Search over pressure for the density of ZrSiC2 (Cm)

This section finds, by PET-OMat-S calculations in UPET, the pressure at which the density of ZrSiC2 (Cm) comes within 0.008 g/cm³ of 4.928 g/cm³. Calculations are available only at 0, 1.5, 3 and 6 GPa.

At 0 GPa, the calculation yields 4.842 g/cm³.
The result is too low. The next setting, 3 GPa, was taken on the side indicated by the fact that pressure raises the density. It gave 4.924 g/cm³.
This meets the target within the tolerance. No further runs were made.